## Search over strain along [11-20] under uniaxial stress for a target volume per atom in V3S4 (P6_3/m)

Calculations with r2SCAN in VASP 6.6.1 were run to find the strain along [11-20] under uniaxial stress that brought the volume per atom of V3S4 (P6_3/m) to 16.60 Å³ within 0.01 Å³. Runs were restricted to -0.8, 0, +0.8 and +1.6 %.

The first run, at 0 %, gave 16.53 Å³.

It was known that stretching a crystal usually gives it more volume. As the current value was too low, the search moved to +0.8 %, which gave 16.59 Å³.

That value lay within the tolerance, and the search was closed.